The mean nearest-neighbour distance of Si (diamond) was to be brought to 2.404 Å, within 0.010 Å, by choice of the share of Si replaced by Ge. The runs used PET-OMat-S in UPET 0.3.1. Runs were possible only at the following settings: 0, 25, 62.5, 75 and 100 %.

The run at 75 % came first and gave 2.448 Å.

Too high so far. One run alone could not show the direction, and a second was made at 62.5 %, with 2.436 Å.

A straight line through the last two runs reached the target at about 29 %. The nearest setting available, 25 %, gave 2.385 Å.

No setting met the tolerance. The target of 2.404 Å lay between the results for the neighbouring settings 25 % and 62.5 %, but neither was close enough. The closer of the two was 25 %, with 2.385 Å. A straight line between the two results reached the target at about 39 %.